**ZnO (zinc blende): steering its maximum zone-centre phonon frequency without LO shift with the biaxial strain in the (110) plane**

For ZnO (zinc blende), the goal is a maximum zone-centre phonon frequency without LO shift of 367.8 cm⁻¹, with a tolerance of 3.0 cm⁻¹. The setting to vary is the biaxial strain in the (110) plane, and each run is a PET-OMat-S calculation in UPET. The available runs cover -4.5, -3, -1.5 and 0 % and nothing in between.

The search opens at -4.5 %, where the result is 406.4 cm⁻¹. The search began at one boundary of the settings, where the value proved too high. Moving to the only side left, it tries -1.5 % and finds 377.0 cm⁻¹.

Treating the change between the last two runs as linear, we expect the target near -0.6 %. The run at 0 %, the nearest available, gives 361.8 cm⁻¹. The search ends without a match. The target, 367.8 cm⁻¹, falls between the results for -1.5 % and 0 %, two adjacent settings, yet both miss it by more than the tolerance. The nearest result is 361.8 cm⁻¹, from 0 %. Drawing a straight line between the two results puts the target at roughly -0.6 %.

The following table collects each run described so far, from first to last.

```
strain (%)  max. phonon at Γ, no LO shift (cm⁻¹)
-4.5                                       406.4
-1.5                                       377.0
0                                          361.8
```